A hunt through crystals that contain selenium for a given band gap

Among 11 crystals that contain selenium, we seek one whose band gap is 1.88 eV, within 0.09 eV. Calculations with PBE0 in VASP 6.6.1 check the candidates one at a time. The structures themselves were not relaxed here. That was done before, with PBEsol.

For each candidate, the table shows its known mean atomic mass.

| candidate | mean atomic mass (u) |
|---|---|
| RuSe2 (Pa-3) | 86 |
| Mg2Be2TeSe3 (R3m) | 54 |
| Mg3Se2S (I-4m2) | 44 |
| RuTeSe (P2_13) | 103 |
| CdHgTeSe (P3m1) | 130 |
| MgZnCd2Se4 (P3m1) | 79 |
| ScBiSeO2 (I4mm) | 73 |
| Zn2SeS (Pmn2_1) | 60 |
| PbSe (rock salt) | 143 |
| Sc2Cu2SeS3 (C2) | 49 |
| CdPb3Se4 (R-3m) | 131 |

A rule of thumb guides the next pick. In earlier results for crystals that contain selenium, those with a higher mean atomic mass mostly have a smaller band gap.

1. We start with Zn2SeS. The result is 3.52 eV.
2. The result is above the target. We turn to a crystal with a higher mean atomic mass: RuTeSe, at 103 u. Its result is 1.81 eV.

That is close enough to 1.88 eV. The search among the crystals ends here.